This part of the data set asks which of 11 crystals that contain cadmium has an effective hole mass of 0.197 mₑ, within 0.010 mₑ. The effective hole mass is calculated for one candidate at a time with PBE+D3(BJ) in SIESTA.

Listed below is the minimum direct gap for each candidate, known from calculations carried out earlier.

| candidate | minimum direct gap (eV) |
|---|---|
| Cd6Te4SeS (C222) | 0.67 |
| MgZn2CdS4 (P3m1) | 1.82 |
| CdSnO2 (Imma) | 1.21 |
| MgZn6CdS8 (P-42m) | 2.23 |
| Zn2Cd2SeS3 (P3m1) | 0.89 |
| Mg4CdTe5 (R3m) | 1.85 |
| Zn3CdO4 (Cm) | 0.47 |
| MgZn2CdTe4 (Cm) | 1.45 |
| Cd7Se6S (Imm2) | 0.73 |
| CaZn6CdS8 (P-42m) | 2.13 |
| Mg4CdS5 (R3m) | 2.44 |

Among crystals that contain cadmium, earlier results suggest that a larger minimum direct gap mostly goes with a larger effective hole mass. The search uses this to choose the next candidate.

For the first candidate, Cd6Te4SeS, the calculation gives 0.167 mₑ.

Too low, so the next choice is Zn2Cd2SeS3, whose minimum direct gap is larger (0.89 eV). The result is 0.401 mₑ.

A linear estimate from the last two results places the target near a minimum direct gap of 0.70 eV. The closest remaining candidate is Cd7Se6S, at 0.73 eV. It gives 0.193 mₑ.

This crystal meets the target of 0.197 mₑ, which ends the search.